What we want is the biaxial strain in the (001) plane at which LiGeBO4 (I-4) has a volume per atom of 10.151 Å³, give or take 0.020 Å³. To find it, we run PBEsol calculations in the unnamed plane-wave code. Our options for the calculation are -2.4, -1.2, 0, +1.2 and +2.4 %. Any answer has to be one of these.

Starting with +2.4 %, the result is 10.268 Å³. So far the result is too high. We know that stretching a crystal usually gives it more volume. That points us to +1.2 %, which comes out at 10.144 Å³. Close enough to 10.151 Å³, and the search ends after two runs. To get exactly 10.151 Å³, interpolation between the runs suggests about +1.27 %.